We sought, among 9 crystals that contain magnesium, a crystal with a band gap of 1.283 eV, within 0.100 eV. The band gap was calculated for one candidate at a time with PBEsol in Elk. Prior to these calculations, the geometries were optimised with PBE. Known values of mean atomic mass for the candidates are collected in the table below.

| candidate | mean atomic mass (u) |
|---|---|
| MgHgSe2 (P3m1) | 95.71 |
| MgHfO3 (cubic perovskite) | 50.16 |
| Mg3CdTe4 (P-43m) | 86.97 |
| MgZnSe2 (P3m1) | 61.91 |
| Mg3ZnO4 (P4/mmm) | 25.29 |
| MgZnO2 (P4/mmm) | 30.42 |
| Mg2SO (P4/mmm) | 24.17 |
| MgNi3B (Pm-3m) | 42.24 |
| MgHfZn4 (F-43m) | 77.39 |

For crystals that contain magnesium, earlier calculations indicate that the band gap is mostly smaller where the mean atomic mass is higher. This relation informed the order in which candidates were examined.

1. The first candidate is Mg2SO, for which the band gap comes out at 2.958 eV.
2. Being above the target, this result points to a higher mean atomic mass. MgZnSe2, with 61.91 u, was therefore calculated next and gives 1.444 eV.
3. The value lies above the target. The next candidate, MgHfZn4, has a higher mean atomic mass of 77.39 u and yields 0.000 eV.

After three runs, the search was stopped without a match. On the basis of the results obtained and the rule used to guide the search, the crystal sought should have a mean atomic mass between 61.91 u and 77.39 u, but none of the untried candidates falls within this range. The closest value found was that of MgZnSe2, at 1.444 eV.